**Finding the share of Hf replaced by Ti that gives HfSe2 (Pca2_1) a chosen lattice parameter b**

This section finds the share of Hf replaced by Ti at which HfSe2 (Pca2_1) has a lattice parameter b of 6.2170 Å, within 0.0070 Å. The runs use r2SCAN in VASP 6.6.1. Runs are available only at 0, 25, 50, 75 and 100 %.

At 100 %, the first run gives 6.2022 Å.

The opening run used the extreme setting at one end. Its result was too low. So the search moves inward to 50 %. This gives 6.2777 Å.

The runs at 50 % and 100 % lie on either side of the target. The next one is at 75 %, between them. The result is 6.2364 Å.

Neither 75 % nor 100 % reaches 6.2170 Å within the tolerance, though the target lies between their results. These two settings are neighbours, so no setting fits. Of the two, 100 % is closer, with 6.2022 Å. A straight line through both results meets the target near 89 %.